**Screening crystals of four elements for a given elastic constant C11**

The question is which of 12 crystals of four elements reaches an elastic constant C11 of 243 GPa, with a tolerance of 20 GPa. MACE-MPA-0 calculations in MACE test one candidate at a time. The table lists the volume per atom for each candidate, taken from earlier calculations.

| candidate | volume per atom (Å³) |
|---|---|
| Li4AlCu2Ag (R-3m) | 14.272 |
| Mn2AlGaGe2 (P4mm) | 14.852 |
| Ti3V2CN4 (R-3m) | 9.376 |
| ZrHf2CN2 (I4mm) | 12.036 |
| Hf3Al2MoN2 (P3m1) | 14.969 |
| LiGaAgPt (F-43m) | 15.523 |
| TiCuPtMo9 (P4mm) | 15.549 |
| Ni3PtRu3Ge4 (P3m1) | 14.214 |
| Li4GaIn2Bi (R-3m) | 20.086 |
| ZrTiCN (P4/mmm) | 11.338 |
| IrRuSiGe (P4mm) | 13.612 |
| BaTiAl2O6 (R-3) | 13.965 |

Earlier results for crystals of four elements show that those with a larger volume per atom mostly have a lower elastic constant C11, and this guides the choice.

The first calculation, for LiGaAgPt, gives 100 GPa. That is too low, so a crystal with a smaller volume per atom comes next: IrRuSiGe, with 13.612 Å³. It gives 403 GPa. Linear estimate from the last two results: a volume per atom of about 14.621 Å³. The closest remaining candidate is Mn2AlGaGe2, at 14.852 Å³, giving 156 GPa. By a straight line through the last two results, the target lies at a volume per atom of roughly 14.415 Å³. Next is Li4AlCu2Ag (14.272 Å³), with a result of 86 GPa. Against expectation, the value for Li4AlCu2Ag moves off target. Other factors besides volume per atom play a part, and the search goes on. Since the value is too low, BaTiAl2O6 follows, with its smaller volume per atom of 13.965 Å³. The result is 244 GPa. This crystal is the one that was looked for, so the search ends here.